The task is to pick out, from 9 crystals of two elements, one that has an effective hole mass of 0.641 mₑ within 0.080 mₑ. We calculate the effective hole mass for a single candidate at a time with rev-vdW-DF2, run in CP2K 2026.2. The minimum direct gap of each candidate is already known from earlier calculations, and the table below lists it.

\begin{tabular}{lr}
\hline
candidate & minimum direct gap (eV) \\
\hline
SiS2 (Ibam) & 2.93 \\
InCl (I4/mmm) & 1.61 \\
BrF3 (Cmc2\_1) & 2.11 \\
GeF2 (P2\_12\_12\_1) & 4.43 \\
AlP (wurtzite) & 2.42 \\
SiGe2 (Imma) & 0.43 \\
NaN3 (C2/m) & 4.37 \\
GaN (zinc blende) & 1.42 \\
SiC (wurtzite) & 4.08 \\
\hline
\end{tabular}

To choose among the candidates, we rely on earlier results for crystals of two elements. In those, a larger minimum direct gap has mostly been accompanied by a larger effective hole mass.

Our first choice is GeF2. Its effective hole mass turns out to be 2.486 mₑ.

This is too high, so we next try a crystal with a smaller minimum direct gap: InCl, whose minimum direct gap is 1.61 eV. It gives 0.620 mₑ.

This crystal therefore meets the target of 0.641 mₑ within the tolerance, and the search stops after two runs.